Search over share of Ca replaced by Sr for a target heat capacity at 300 K of Ca2ZnN2 (I4/mmm)

At which share of Ca replaced by Sr does the heat capacity at 300 K of Ca2ZnN2 (I4/mmm) come to 21.08 J/(K·mol of atoms)? The tolerance is 0.04 J/(K·mol of atoms). Runs are done with PBEsol in VASP. The choice is limited to 0, 25, 50, 75 and 100 %. Runs at other settings are not possible.

Starting point: 50 %. Result: 21.61 J/(K·mol of atoms). This is too high. One run does not show which way to go, so a second run is made at 25 %. It gives 21.38 J/(K·mol of atoms). The last step went the right way but not far enough. The next run is at 0 %. It gives 21.05 J/(K·mol of atoms). This is close enough. The search is complete after three runs.